Screening crystals that contain sulfur by elastic constant C12

Question: which of 11 crystals that contain sulfur has an elastic constant C12 of 78.2 GPa, within 3.0 GPa? We calculate the elastic constant C12 one candidate at a time, using PBEsol in Quantum ESPRESSO. Earlier calculations cover the mean nearest-neighbour distance of each candidate. The values are collected in this table.

| candidate | structure | mean nearest-neighbour distance (Å) |
|---|---|---|
| Hg4Se3S | P-4m2 | 2.6197 |
| PbSnS2 | R-3m | 2.8921 |
| Ca3SeS2 | P-6m2 | 2.8396 |
| ZnAlAsS | R3m | 2.3546 |
| Ba2MgSO6 | Fm-3m | 1.9744 |
| AlAgS2 | P3m1 | 2.3978 |
| Zn6Te3Se2S | P3m1 | 2.4677 |
| Au2S | Pn-3m | 2.2701 |
| CsLaS2 | R-3m | 3.0408 |
| Mg3SeS2 | I-4m2 | 2.4717 |
| Hf2SN2 | P6_3/mmc | 2.2413 |

For crystals that contain sulfur, earlier results link mean nearest-neighbour distance and elastic constant C12. As the mean nearest-neighbour distance rises, the elastic constant C12 usually falls. The choice follows that link. The first candidate is AlAgS2. Its elastic constant C12 comes out as 52.4 GPa. This is too low. So we pick a crystal with a smaller mean nearest-neighbour distance: Hf2SN2, at 2.2413 Å. It gives 170.6 GPa. A straight line through the last two points hits the target near a mean nearest-neighbour distance of 2.3636 Å. The best remaining match is ZnAlAsS, at 2.3546 Å. Its result is 47.3 GPa. Drawing a straight line through the last two results gives a mean nearest-neighbour distance of about 2.3262 Å. We pick Au2S, whose mean nearest-neighbour distance of 2.2701 Å is closest. It gives 79.8 GPa. This is the crystal the search was after. It took four runs to find it.